To locate the thickness of a film with (110) faces that brings the density of states near the Fermi level of Ti2Ag (I4/mmm) to 1.48 states/eV per atom (tolerance 0.01 states/eV per atom), we carried out a series of LDA calculations with VASP. Calculations are available only at the following settings: 4, 8.1, 12.1 and 16.1 Å.

We began at 8.1 Å, which yields 1.45 states/eV per atom.

This lies below the target. A second run at 4 Å, needed to determine the direction of change, yields 1.48 states/eV per atom.

This agrees with the target of 1.48 states/eV per atom within the tolerance, and the search ends after two runs.